The pressure is sought at which YAlN2 (P3m1) has a mean nearest-neighbour distance of 1.9595 Å, with a tolerance of 0.0020 Å. Calculations with PET-OMAD-S in UPET decide the question. The set of permitted settings is restricted to 0, 1.5, 3 and 6 GPa.

A first calculation at 0 GPa returns 1.9788 Å. It is known that pressure usually brings the atoms closer together. With the present value too high, the next run uses 1.5 GPa and gives 1.9724 Å.

Since the value approached the target without reaching it, the setting is moved further, to 3 GPa, giving 1.9665 Å. A straight line through the last two runs reaches the target at about 4.8 GPa. The nearest available setting is 6 GPa, which gives 1.9557 Å. Between the neighbouring settings 3 GPa and 6 GPa the result passes 1.9595 Å, yet both results lie outside the tolerance. The best available setting is 6 GPa, giving 1.9557 Å. A linear estimate puts the target at roughly 4.9 GPa.